## Finding a crystal with a given electron affinity among sheets that contain sulfur

Task: among 13 sheets that contain sulfur, find one whose electron affinity is 4.068 eV, within 0.100 eV. Candidates are computed one after another. We use rev-vdW-DF2 in VASP. From earlier calculations we have the following band gaps.

| candidate | form | band gap (eV) |
|---|---|---|
| HfSnS4 | single layer | 0.27 |
| W3Se4S2 | single layer | 1.67 |
| PtSnS4 | 2 layers | 0.96 |
| ZrSnS4 | single layer | 0.24 |
| ZrHf4S10 | single layer | 1.15 |
| W2TeS3 | 2 layers | 0.94 |
| SnSO4 | 2 layers | 3.85 |
| WMoTe2S2 | 3 layers | 1.05 |
| PdPtS4 | 2 layers | 0.26 |
| SnPS3 | 3 layers | 1.55 |
| W2MoSe2S4 | single layer | 1.72 |
| In2SeS | single layer | 1.62 |
| GaSBr | 2 layers | 1.37 |

We limit the rule to sheets that contain sulfur. For these, earlier results show that a larger band gap mostly means a smaller electron affinity. The next candidate is chosen accordingly.

The first calculation is for GaSBr. It yields 5.190 eV.

Too high. The next candidate needs a larger band gap. We take W2MoSe2S4, at 1.72 eV. The result is 4.037 eV.

This crystal fits. The search is complete after two runs.